Which of the films with (110) faces meets a target electron affinity?

This study searches 11 films with (110) faces for an electron affinity of 1.469 eV within 0.100 eV. Each candidate is evaluated in turn with LDA as implemented in GPAW 26.7.0.

Earlier calculations provide the mean nearest-neighbour distance for every candidate, as summarised in the following table.

| candidate | crystal structure | film | mean nearest-neighbour distance (Å) |
|---|---|---|---|
| SnS2(110) | I-42d | 7.6 Å | 2.3274 |
| K2Se3(110) | Cmc2_1 | 17.9 Å | 2.7173 |
| RbKCl2(110) | P4/mmm | 12.5 Å | 3.0650 |
| Cu3AgO2(110) | Cmce | 8.7 Å | 1.8818 |
| Ga2SbAs(110) | – | 8 Å, Sb at the surface | 2.4567 |
| CsCl(110) | CsCl type | 14.0 Å | 3.4109 |
| AlAs(110) | zinc blende | 10.0 Å | 2.4241 |
| GaAs(110) | – | 8 Å, As at the surface | 2.4273 |
| CdF2(110) | fluorite | 9.4 Å | 2.2516 |
| ZnTe(110) | zinc blende | 4.2 Å | 2.5168 |
| Zn2Ge2As3P(110) | – | 8 Å, P at the surface | 2.3427 |

Among films with (110) faces, previous calculations show that a larger mean nearest-neighbour distance generally accompanies a smaller electron affinity. The selection is informed by this correlation. The initial calculation, for Cu3AgO2(110), returns an electron affinity of 5.603 eV. With the value too high, a larger mean nearest-neighbour distance is sought, and RbKCl2(110) (3.0650 Å) is selected. It returns 1.437 eV. The result agrees with 1.469 eV within the tolerance, so this crystal is the one sought.